Target maximum atomic spin moment within a set of crystals that contain manganese

The aim is to find which of 9 crystals that contain manganese has a maximum atomic spin moment of 4.545 μB, to within 0.100 μB. The maximum atomic spin moment is calculated for one candidate at a time with PBE in CP2K. The candidates and their volume per atom, as obtained in earlier calculations, are tabulated below.

```
candidate,volume per atom (Å³)
LiMnAsO4 (I-4),14.171
Mn3Sb (Cu3Au type),13.951
MnCu2SnS4 (I-42m),20.908
MnCuSb (half-Heusler),19.356
MnFeB8 (C2/m),7.327
MnCo (CsCl type),11.598
MnO (P4_2/mmc),11.999
Mn3NiN (P4/mmm),10.818
MnGe2 (I4/mcm),15.319
```

Previous results show a tendency, within crystals that contain manganese, for a larger volume per atom to go with a larger maximum atomic spin moment. This informs the order in which candidates are examined. First to be calculated is Mn3NiN, with a maximum atomic spin moment of 3.788 μB. With the value below the target, a candidate with a larger volume per atom is needed, and Mn3Sb (13.951 Å³) gives 2.136 μB. Contrary to expectation, Mn3Sb takes the value further from the target, which shows that the volume per atom does not determine everything. The search goes on. Since the result is below the target, MnCu2SnS4 is chosen next for its larger volume per atom of 20.908 Å³. Its result is 4.561 μB. This is the crystal that was sought, and the search ends here.